A crystal with a target density among crystals of space group F-43m that contain oxygen

The aim is to find which of 9 crystals of space group F-43m that contain oxygen has a density of 3.20 g/cm³, within 0.04 g/cm³. The density is calculated for one candidate at a time, with PBE+U in SIESTA 5.4.2. Each candidate's mean atomic mass is already available. The values are given below.

| candidate | mean atomic mass (u) |
|---|---|
| ZrSiO4 | 30.6 |
| TiGeO4 | 30.7 |
| TiSiO4 | 23.3 |
| SiGeO4 | 27.5 |
| BaSrZrTiO6 | 46.0 |
| GeCO4 | 24.8 |
| SnSiO4 | 35.1 |
| GeSnO4 | 42.6 |
| HfSiO4 | 45.1 |

Within crystals of space group F-43m that contain oxygen, earlier results show a trend. Those whose mean atomic mass is higher mostly have a density that is higher. This trend guides which candidate is taken next. The first candidate, GeSnO4, gives 2.71 g/cm³. Since the result is too low, BaSrZrTiO6 is chosen next for its higher mean atomic mass of 46.0 u. It yields 5.53 g/cm³. A straight line through the last two results puts the target at a mean atomic mass of about 43.2 u. Of the crystals left, HfSiO4 comes nearest (45.1 u) and gives 3.18 g/cm³. This crystal is therefore the one that was sought.